### Candidates for a target work function among films with (100) faces that contain ruthenium

Candidates: 16 films with (100) faces that contain ruthenium. The work function of each is calculated in turn with PBE in Quantum ESPRESSO until one reaches 4.032 eV within 0.060 eV.

For each candidate, mean nearest-neighbour distance is already available from earlier calculations:

| candidate | crystal structure | film | mean nearest-neighbour distance (Å) |
|---|---|---|---|
| TiRuO4(100) | Cmmm | 6.5 Å | 1.8894 |
| RuW2Mo2(100) | – | 13 Å, Ru at the surface | 2.6136 |
| Ru2SiGe(100) | P2_1 | 9.6 Å | 2.4489 |
| SrHfRu2Ge2(100) | Pmn2_1 | 6.6 Å | 2.5709 |
| V2CoRuSi2(100) | Pmn2_1 | 7.4 Å | 2.3069 |
| Rh4Ru3(100) | C2/m | 8.9 Å | 2.6063 |
| RuWN(100) | P4/nmm | 7.1 Å | 2.2022 |
| CoRuSi2(100) | P2_1 | 4.6 Å | 2.3274 |
| BaCuRuAs2(100) | I-4m2 | 8.3 Å | 2.5727 |
| RuMoN2(100) | Pnnm | 9.9 Å | 2.0177 |
| Fe2Ru(100) | Fmmm | 5.7 Å | 2.3938 |
| Al2Ru(100) | I4/mmm | 6.3 Å | 2.5463 |
| CoNi3PtRu(100) | – | 13 Å, Ru at the surface | 2.5132 |
| RuCS(100) | Pmn2_1 | 7.1 Å | 1.8587 |
| Ta4NiRu(100) | I422 | 12.5 Å | 2.5861 |
| RbRuMoAs2(100) | I-4m2 | 5.8 Å | 2.7091 |

Within films with (100) faces that contain ruthenium, earlier results link a larger mean nearest-neighbour distance to a smaller work function in most cases. The selection relies on this. V2CoRuSi2(100) is calculated first. Its work function is 4.668 eV. To bring the value down, a crystal with a larger mean nearest-neighbour distance is taken: Ta4NiRu(100), at 2.5861 Å. Its result is 4.023 eV. This is the crystal sought, and the search ends.